Which of 13 crystals of space group P6/mmm has a volume per atom of 8.38 Å³, within 0.90 Å³? To answer this, PBE calculations in VASP 6.6.1 were run for one candidate at a time. The mean atomic mass of each candidate was already known and is listed below.

| candidate | mean atomic mass (u) |
|---|---|
| Ta2SiI2 | 128.76 |
| RuS2 | 55.06 |
| Zn2Tl | 111.71 |
| InO5 | 32.47 |
| K2HfSe3 | 82.27 |
| TiTa2 | 136.59 |
| MnSi4 | 33.46 |
| Tb2PbF | 136.01 |
| As5S | 67.78 |
| AgRh2 | 104.56 |
| ZnBe4Se | 30.07 |
| Ga2PN | 46.11 |
| GaH2 | 23.91 |

Earlier results for crystals of space group P6/mmm showed that those with a higher mean atomic mass mostly had a larger volume per atom. This trend guided the choice of candidates.

Candidate 1, As5S, gave a volume per atom of 20.43 Å³.

Above target, so the search moved to a lower mean atomic mass: GaH2 (23.91 u) gave 8.40 Å³.

This crystal met the target, so the search stopped here.